# Tuning SnO (single layer) to a chosen mean nearest-neighbour distance by varying the biaxial strain in its plane

Using the unnamed code with r2SCAN, we search for the biaxial strain in its plane at which SnO (single layer) has a mean nearest-neighbour distance of 2.245 Å, to within 0.002 Å. Runs can be done at -1.2, 0, +1.2 and +2.4 %, but not at any setting in between or beyond.

At 0 %, the first result is 2.220 Å. So far the value is too low. Since stretching a crystal usually moves its atoms apart, the next setting to try is +2.4 %, which gives 2.244 Å. That is close enough to the target of 2.245 Å, so the search ends after two runs.